### Finding the biaxial strain in the (001) plane that gives Ni3Pd2RuSi3 (Amm2) a chosen volume per atom

The task is to find the biaxial strain in the (001) plane at which Ni3Pd2RuSi3 (Amm2) has a volume per atom of 12.558 Å³, within 0.020 Å³, using SevenNet-l3i5 in SevenNet 0.13.0. The choice is limited to -1.5, 0, +1.5 and +3 %, since runs are possible only there.

The first result, at 0 %, is 12.612 Å³. -1.5 % comes next and gives 12.492 Å³. It was chosen because the value so far is too high and stretching a crystal usually gives it more volume. Between -1.5 % and 0 % no further setting exists, although the target of 12.558 Å³ falls between their results. Neither is close enough. 0 % comes closest, at 12.612 Å³, and a straight line through both results reaches the target at roughly -0.7 %.